To locate the thickness of a film with (010) faces at which SiGeO4 (P2_1/c) attains an ionisation energy of 9.87 eV within 0.01 eV, we performed HSE06@PBE calculations in GPAW at several settings. As a preliminary step, the crystal structures had been relaxed with PBE, and these structures were then used unchanged. Only the settings 4.4, 6.6, 8.7 and 10.9 Å are admissible in the runs, which means that the search proceeds over these values alone.

The first run, at 8.7 Å, gives 9.81 eV. Since the value is too low and a single point cannot indicate which way to proceed, a second run at 10.9 Å follows. It gives 9.75 eV.

The last step went the wrong way, so the next run is made on the other side, at 6.6 Å, and gives 9.87 eV. With this value inside the tolerance, the search is complete after three runs.